Using PBEsol in VASP 6.6.1, we searched for the strain along [001] under uniaxial stress at which the volume per atom of Zr2NbAlO8 (I-4) came to 10.403 Å³, within 0.010 Å³. Because runs were possible at -3, -2, -1 and 0 % only, the search was restricted to this set of settings.

I started at 0 %, which gave 10.531 Å³. At this point the value was too high. From physics, stretching a crystal usually gives it more volume. Following this, -1 % was run next and gave 10.467 Å³. A straight line through the last two runs reached the target at about -2.0 %. The nearest available setting was -2 %, which gave 10.403 Å³. The result was within the tolerance, and the search ended here after three runs.

For reference, the runs from this section were collected in the following table in the order they were made.

| strain (%) | volume per atom (Å³) |
|---|---|
| 0 | 10.531 |
| -1 | 10.467 |
| -2 | 10.403 |